This page tracks a search among 11 films that contain sodium. The goal is an ionisation energy of 4.287 eV, give or take 0.100 eV. Candidates are calculated one by one with PBE in VASP.

We already have band gaps for all candidates from earlier calculations. They are listed below.

| candidate | crystal structure | film | band gap (eV) |
|---|---|---|---|
| Na3LiI4(10-10) | R-3m | 6.5 Å | 1.904 |
| Na2Ag4Te3(110) | – | 8 Å, Ag at the surface | 0.315 |
| Na2MnCl4(010) | Pbam | 12.0 Å | 2.127 |
| NaAuTe(11-20) | P6_3/mmc | 4.7 Å | 0.523 |
| Na2SO4(001) | Fddd | 6.2 Å | 4.576 |
| Na2HgO2(100) | I4/mmm | 6.9 Å | 0.875 |
| K2NaAlAs2(010) | Ibam | 22.7 Å | 0.789 |
| NaCaLaI6(11-20) | P312 | 4.0 Å | 2.299 |
| CsNaAu2(110) | P4/mmm | 5.6 Å | 0.375 |
| NaH(110) | rock salt | 6.8 Å | 2.877 |
| Na2S(010) | Pnma | 10.8 Å | 1.809 |

In earlier results for films that contain sodium, candidates whose band gap is larger mostly have an ionisation energy that is higher. We rely on this when choosing.

We start with NaCaLaI6(11-20). The result is 6.041 eV. Since the value is too high, we look for a smaller band gap. K2NaAlAs2(010) has 0.789 eV. It gives 2.029 eV. A straight line through the last two points hits the target near a band gap of 1.639 eV. The best remaining match is Na2S(010), at 1.809 eV. Its result is 4.115 eV. From a linear estimate, the target sits at a band gap of about 1.893 eV. Na3LiI4(10-10) (1.904 eV) is the closest candidate left. We get 4.367 eV. This crystal meets the target of 4.287 eV within the tolerance. We stop here, after four runs.